Search over biaxial strain in the (001) plane for a target strain normal to the plane of SiC (zinc blende)

The question here is at which biaxial strain in the (001) plane the strain normal to the plane of SiC (zinc blende) comes within 0.20 % of -0.77 %. I answered it with LDA calculations in GPAW. Calculations are possible at -2.4, -1.2, +1.2 and +2.4 % only, and at no other setting.

At -2.4 %, the first run gives 1.67 %.

So far the value is too high. Since a crystal that is stretched in a plane usually gets thinner across it, I moved to -1.2 %, which gives 0.85 %.

A straight line through the last two runs reaches the target at about +1.2 %. The nearest setting available is +1.2 %, which gives -0.88 %.

This is within the tolerance, so I ended the search here.

The table below lists all runs described above, in the order in which I made them.

```
strain (%)	normal strain (%)
-2.4	1.67
-1.2	0.85
1.2	-0.88
```